Among 11 crystals of space group P-3m1 that contain oxygen, which one has a Debye temperature of 545 K, within 7 K? SevenNet-l3i5+D3(BJ) calculations in SevenNet are run for one candidate at a time. Candidates and their known mean atomic mass:

```
candidate	mean atomic mass (u)
GaInCu2O4	46.95
AlGaCu2O4	35.97
YGa2InO6	43.92
LaScAl2O6	33.38
YScAl2O6	28.38
Ba3Hf2SnO9	68.78
ScAl2InO6	30.97
Zr2GeO6	39.01
ScAlCu2O4	32.88
Mg2GeO4	26.46
ScGa2InO6	39.52
```

For crystals of space group P-3m1 that contain oxygen, earlier results indicate that the Debye temperature is mostly lower where the mean atomic mass is higher. The search uses this to decide which candidate to try.

Starting with YScAl2O6 gives a Debye temperature of 672 K.

Too high. Next is a crystal with a higher mean atomic mass, GaInCu2O4 at 46.95 u. Result: 384 K.

A linear estimate from the last two results gives a mean atomic mass of about 36.57 u. The nearest candidate left is AlGaCu2O4 (35.97 u). Result: 514 K.

By a straight line through the two latest results, the target lies near a mean atomic mass of 33.35 u. LaScAl2O6 is closest among the rest, at 33.38 u, and gives 541 K.

This crystal meets the target. Done.